Which of these 9 crystals that contain sulfur has a minimum direct gap of 0.570 eV, within 0.060 eV? The minimum direct gap is calculated with PBEsol+D3(BJ) in VASP 6.6.1, one candidate at a time. The structures used here come from an earlier relaxation with PBE.

To guide the choice, the mean atomic mass is known for all candidates:

| candidate | mean atomic mass (u) |
|---|---|
| Ga2SeS2 (Imm2) | 56.51 |
| CdZnS2 (R3m) | 60.48 |
| Mg6ZnS7 (R-3m) | 31.12 |
| Cd2SeS (P3m1) | 83.96 |
| ZnS (wurtzite) | 48.72 |
| Mg6Te2SeS3 (P31m) | 48.02 |
| Zn2SeS (P6_3mc) | 60.45 |
| Hg5PbS6 (Pm) | 116.88 |
| Cd7Te2Se2S3 (Imm2) | 92.59 |

For crystals that contain sulfur, earlier results point to a simple pattern: the mean atomic mass and the minimum direct gap tend to move in opposite directions. A higher mean atomic mass mostly means a smaller minimum direct gap, and the choice follows from that.

Starting with Zn2SeS, the calculation gives 1.257 eV. To bring the value down, a crystal with a higher mean atomic mass is needed. Cd2SeS, with a mean atomic mass of 83.96 u, gives 0.570 eV. That matches 0.570 eV within the tolerance, so this crystal is the one sought, found after two runs.